Screening crystals that contain manganese by their minimum direct gap

The goal is a minimum direct gap of 2.88 eV, within 0.10 eV, found among 9 crystals that contain manganese. The minimum direct gap of each candidate is calculated in turn with PBE+U in VASP 6.6.1. The geometries used here had been relaxed with PBE first. For guidance, here is the known mean atomic mass of each candidate.

| candidate | mean atomic mass (u) |
|---|---|
| ZrTiMn2O6 (R3) | 34 |
| MnP4 (P-1) | 36 |
| Mn2PCl (R-3m) | 44 |
| HfTiMn2O6 (R3) | 43 |
| MnSiN2 (Pna2_1) | 28 |
| MnF2 (rutile) | 31 |
| BaMnBiP (I4/mmm) | 108 |
| BaMnBiAs (I4/mmm) | 119 |
| TiMn2SnO6 (R3) | 37 |

In earlier results for crystals that contain manganese, the minimum direct gap was mostly smaller where the mean atomic mass was higher. This helps decide which candidate to try.

For MnF2, the first candidate, the calculation gives 3.61 eV. The result is too high. We move to Mn2PCl, whose mean atomic mass is higher at 44 u, and get 2.44 eV. Drawing a straight line through the last two results, the target should lie near a mean atomic mass of 39 u. The closest remaining candidate is TiMn2SnO6 (37 u), which gave 2.02 eV. TiMn2SnO6 went the wrong way, which shows that the mean atomic mass alone does not settle it. Since the result is too low, we turn to ZrTiMn2O6, which has a lower mean atomic mass (34 u). It gives 2.88 eV. That fits the target of 2.88 eV. The crystal is found after four runs.